Among 10 crystals that contain oxygen, one with a shear modulus of 7.88 GPa, within 0.70 GPa, was sought. Each candidate was calculated in turn with SevenNet-0 in SevenNet 0.13.0. The volume per atom of each candidate was known from earlier calculations and is listed below.

```
candidate,structure,volume per atom (Å³)
TiTaO4,I-4m2,12.6
AlGa2P3O12,C2,13.7
MnIn4FeO8,F-43m,13.6
Cu4SiGeO8,I-4m2,11.3
Li3AlGa2S5O,Cm,15.9
Li4Ag4S3O,Imm2,20.7
ScTaO4,Pc,11.2
Ti3VO8,C2/m,10.6
BaScNbSnO6,R3m,14.5
La2TiBiO6,R3,16.2
```

Among crystals that contain oxygen, a larger volume per atom mostly went with a lower shear modulus in earlier results, and the search made use of this.

BaScNbSnO6 was taken as the first candidate. Its shear modulus was 38.72 GPa. The result was above the target, and the next candidate was chosen with a larger volume per atom. This was Li4Ag4S3O (20.7 Å³), which gave 8.32 GPa. The search ended here, since this crystal was the one being looked for.